# Search over biaxial strain in the (001) plane for the target in-plane stress of Ba2InSbSe5 (Cmc2_1)

At which biaxial strain in the (001) plane does the in-plane stress of Ba2InSbSe5 (Cmc2_1) come to 1.802 GPa, within 0.200 GPa? Calculations with LDA in VASP 6.6.1 answer this. The accessible settings are limited to -3, -1.5, +1.5 and +3 %.

A first calculation at +1.5 % returns 0.926 GPa.

Status: too low. Because more stretching needs more tensile stress, the search moves to +3 %, which yields 1.810 GPa. The result meets the target of 1.802 GPa within tolerance. The search ends after two runs.